At which share of C replaced by Ge does the volume per atom of C (diamond) reach 23.2 Å³, within 0.9 Å³? Calculations with PBEsol in GPAW answer this. We can compute the crystal only at 0, 25, 50, 87.5 and 100 %.

At 0 %, the calculation returns 5.6 Å³.
No setting lies past the first one, and that first run gives a value that is too low. The search therefore turns to the remaining side and tries 25 %, which produces 8.6 Å³.
We continue in the same direction to 50 % and obtain 12.0 Å³.
Still short of the target, we push on to 100 %, which returns 23.0 Å³.
This one is within the tolerance, and the search finishes.